## Which of the crystals that contain silver has the wanted elastic constant C13

Which of 16 crystals that contain silver has an elastic constant C13 of 80.7 GPa, within 4.0 GPa? We calculate the elastic constant C13 for one candidate at a time with PET-OMAD-S in UPET.

We already know the formation energies from earlier calculations. They are:

| candidate | formation energy (eV/atom) |
|---|---|
| Cs2AgBiI6 (P4/mmm) | −0.951 |
| TaAgN2 (R-3m) | −0.407 |
| In2AgSn2 (I4/mmm) | 0.003 |
| Cs2YAgI6 (P4/mmm) | −1.333 |
| Ag3Pb3AsP2 (P-6) | 0.076 |
| Ti2CuAg (P4mm) | −0.104 |
| Mg3Ag13 (P4mm) | −0.128 |
| YAgSb2 (P4/nmm) | −0.681 |
| LaAgSb2 (P4/nmm) | −0.743 |
| AgPtRh3 (R3m) | 0.096 |
| Ag3Pt (P6_3/mmc) | 0.036 |
| InAgSn (P3m1) | 0.024 |
| CuAg2PS4 (I-4) | −0.239 |
| TlAgSe2 (I-42d) | −0.148 |
| Cu2AgAuSn2 (I4mm) | −0.051 |
| AlCuAg2 (P4/mmm) | −0.065 |

Earlier results on crystals that contain silver show formation energy and elastic constant C13 rising together in most cases. So a higher formation energy points to a higher elastic constant C13. The first calculation, for Cs2AgBiI6, gives an elastic constant C13 of 9.2 GPa. Since the value is too low, the next candidate has a higher formation energy. That is Ti2CuAg, with −0.104 eV/atom. Its result is 99.2 GPa. The last two results, joined by a straight line, point to a formation energy of about −0.278 eV/atom. Nearest among the remaining crystals is CuAg2PS4, with −0.239 eV/atom. Its result is 63.2 GPa. A linear estimate from the last two points gives a formation energy of about −0.173 eV/atom. Of those left, TlAgSe2 comes nearest, with −0.148 eV/atom. It gives 42.8 GPa. TlAgSe2 breaks the rule, since its result moved away from the target. The formation energy alone does not decide. We continue. Since the value is too low, the next candidate has a higher formation energy. That is Mg3Ag13, with −0.128 eV/atom. Its result is 78.5 GPa. The target was 80.7 GPa, and this crystal meets it. We stop after five runs.